### Dependence of the band gap of KLaZr2O6 (I-42m) on biaxial strain in the (001) plane

The question addressed is at which biaxial strain in the (001) plane the band gap of KLaZr2O6 (I-42m) comes to 3.520 eV, within 0.020 eV. It is answered with PBEsol calculations in CP2K. The geometries used here were obtained from an earlier relaxation with PBE. Runs are restricted to -0.8, 0, +0.8 and +1.6 %.

The initial calculation is performed at 0 % and yields 3.484 eV. The value falls short of the target. Since the direction is not known from a single run, a second run is made at +0.8 %, giving 3.398 eV. The search is reversed after a step in the wrong direction, and -0.8 % is calculated next, giving 3.574 eV. No setting gives a result within the tolerance. The target of 3.520 eV lies between the results for the neighbouring settings -0.8 % and 0 %, but neither is close enough. The closest is 0 %, with 3.484 eV. A straight line between the two results reaches 3.520 eV at about -0.32 %.